The question here is at which biaxial strain in its plane the minimum direct gap of HfTeS (single layer) reaches 0.856 eV, to within 0.010 eV. We answer it with PBE calculations in GPAW. Runs were not possible at arbitrary settings. We could use 0, +0.75, +1.5 and +2.25 % and no others.

We begin at 0 % and obtain 0.710 eV. We started at the edge of the range of settings. That result was too low, which left only the settings on one side as candidates. Of these, +0.75 % came next, with a result of 0.783 eV. A linear estimate from the last two runs puts the target at roughly +1.50 %. The nearest setting available is +1.5 %, and the run there yields 0.852 eV. The value is within the tolerance, which completes the search after three runs.